Task: find the biaxial strain in the (001) plane that gives LiZrCuS3 (Cmcm) a mean nearest-neighbour distance of 2.4330 Å, within 0.0010 Å. The answer comes from PBE calculations done in GPAW 26.7.0. A run can be set up at 0, +0.75, +1.5 and +2.25 %, but not at any other setting.

The first setting is 0 %, and it gives 2.4121 Å.

So far the result is too low. It is known that stretching a crystal usually moves its atoms apart. This points to +0.75 % as the next setting, which gives 2.4188 Å.

A straight line through the last two points crosses the target at about +2.34 %. Of the available settings, +2.25 % is nearest. It gives 2.4337 Å.

This is within the tolerance. The search is complete.